Among 8 point defects in crystals that contain antimony, I searched for one with a defect formation energy of 3.30 eV, within 0.20 eV. The calculations used r2SCAN in VASP 6.6.1, one candidate per run.

From earlier calculations we have the maximum shift of a host atom for each candidate:

| candidate | crystal structure | defect | max. shift of a host atom (Å) |
|---|---|---|---|
| AlGaSbAs | P3m1 | As-on-Sb antisite, cell of 36 atoms | 0.14 |
| Al2GaInSb4 | I-42m | Ga-on-Al antisite, cell of 32 atoms | 0.01 |
| Al3In2Sb3As2 | Cm | Al-on-In antisite (next to 1 As and 3 Sb), cell of 30 atoms | 0.13 |
| Al4SbP3 | Cm | Al interstitial, cell of 33 atoms | 0.22 |
| PtSb2 | Pa-3 | Sb-on-Pt antisite, cell of 24 atoms | 0.18 |
| GaBSb2 | P-4m2 | Sb interstitial, cell of 33 atoms | 1.46 |
| Al7GaSb4As4 | Cm | As-on-Sb antisite (site 2 of 4), cell of 32 atoms | 0.13 |
| Pt7Sb | Fm-3m | Pt vacancy (next to 12 Pt), cell of 31 atoms | 0.05 |

The choice was guided by earlier results for point defects in crystals that contain antimony. In those, a larger maximum shift of a host atom mostly came with a higher defect formation energy.

The search began with the Pt vacancy in Pt7Sb. That gives 0.94 eV. Too low, so I picked the Al interstitial in Al4SbP3, whose maximum shift of a host atom is larger at 0.22 Å. Its result is 3.48 eV. So this is the crystal that meets 3.30 eV.